# Search over thickness of a film with (010) faces for the target work function of PtIrSi2 (P2_1/m)

This memo records a search for the thickness of a film with (010) faces at which PtIrSi2 (P2_1/m) has a work function of 4.726 eV, within 0.006 eV, using PBE in VASP. The accessible settings are limited to 3.6, 5.4, 7.2 and 8.9 Å.

Run 1 at 5.4 Å: 4.818 eV.

This is above the target. One run does not show which direction to go, so a second run is made at 3.6 Å. It gives 4.722 eV. The result meets the target of 4.726 eV within tolerance. The search ends after two runs.